# Tuning the density of ZrN (rock salt) by biaxial strain in the (001) plane

The aim was to find the biaxial strain in the (001) plane at which ZrN (rock salt) attained a density of 7.468 g/cm³ within 0.010 g/cm³. Calculations were performed with PBE in VASP 6.6.1. Only the settings -2.25, -1.5, -0.75 and 0 % were available for the calculations.

The search began at 0 %, which gave 7.200 g/cm³. It is known that stretching a crystal usually lowers its density. As the current value was too low, -1.5 % was tried next and yielded 7.374 g/cm³. A straight line through the last two runs reached the target at about -2.31 %. The nearest available setting, -2.25 %, gave 7.465 g/cm³. The result was accordingly accepted as matching the target of 7.468 g/cm³, and the search was stopped.